## Selecting from crystals of space group Pm-3m by maximum zone-centre phonon frequency without LO shift

The target is a maximum zone-centre phonon frequency without LO shift of 150.69 cm⁻¹ within 20.00 cm⁻¹. Candidates are 10 crystals of space group Pm-3m, calculated successively with PBE in the unnamed code.

The bulk modulus of each candidate is known from earlier calculations, as listed below.

\begin{tabular}{lr}
\hline
candidate & bulk modulus (GPa) \\
\hline
Fe4C & 221.7 \\
Y4Bi3Sb & 55.7 \\
HgPd3C & 164.8 \\
HfTa3C4 & 303.1 \\
Ti3InN4 & 237.4 \\
Hf3InN4 & 221.8 \\
Zr3InN4 & 207.5 \\
Cu3HgC & 136.4 \\
NbV3C4 & 298.4 \\
Zr4Se3S & 114.5 \\
\hline
\end{tabular}

Earlier results show that crystals of space group Pm-3m with a higher bulk modulus mostly have a higher maximum zone-centre phonon frequency without LO shift. The selection follows this trend. The calculation begins with Ti3InN4 and yields 609.39 cm⁻¹. The value is too high. Zr4Se3S, with a lower bulk modulus (114.5 GPa), gives 223.97 cm⁻¹. This is too high, so a crystal with a lower bulk modulus follows: Y4Bi3Sb (55.7 GPa), giving 149.10 cm⁻¹. With this result, the crystal matching 150.69 cm⁻¹ is found.